This search uses PBE in VASP 6.6.1 to calculate the Debye temperature of 12 crystals that contain antimony, one at a time, until one comes to 248.75 K within 7.00 K. For every candidate, the mean atomic mass is known in advance, as the table shows.

| candidate | structure | mean atomic mass (u) |
|---|---|---|
| AlGa4Sb5 | I-4m2 | 91.47 |
| Ga2In3Sb2As3 | R3m | 95.22 |
| Al4SbAs3 | P-43m | 56.81 |
| GaAlSb2 | Cm | 85.06 |
| AlInSbP | Pmm2 | 73.63 |
| In4SbP3 | Amm2 | 84.25 |
| Fe2SbAsS2 | Pc | 62.08 |
| In5Sb3As2 | I-4m2 | 108.92 |
| Ga3InSb4 | P-43m | 101.38 |
| NbFeSb | half-Heusler | 90.17 |
| Al2Ga2Sb3As | Pm | 79.20 |
| AlGa2Sb2As | Imm2 | 80.81 |

Among crystals that contain antimony, a higher mean atomic mass has mostly gone with a lower Debye temperature in earlier results. That is used here to pick candidates. First up is NbFeSb, which gives 392.77 K. Above target. Next is In5Sb3As2, chosen for its higher mean atomic mass (108.92 u), and it gives 202.50 K. Using a linear estimate, a mean atomic mass of about 104.36 u should hit the target. The best match left is Ga3InSb4, with 101.38 u, and its result is 222.87 K. A linear estimate from the last two results points to a mean atomic mass of about 91.80 u. The closest remaining candidate is AlGa4Sb5 (91.47 u), which gives 252.77 K. This is the crystal we were looking for, found after four runs.